Here is how I looked for the pressure that brings the band gap of HC5SIO (P2_1/c) to 0.414 eV, within 0.020 eV. All runs used rVV10 in VASP. The setup allows runs at 0, 1.5, 3, 4.5 and 6 GPa, but not at any other setting.

First I tried 3 GPa and got 0.471 eV. The value was above the target, so I added a run at 6 GPa to see the direction. That gave 0.359 eV. A linear estimate from the last two runs gives about 4.5 GPa. Running at 4.5 GPa, the nearest setting available, gave 0.401 eV. This lands close enough to the target of 0.414 eV, and the search ended after three runs.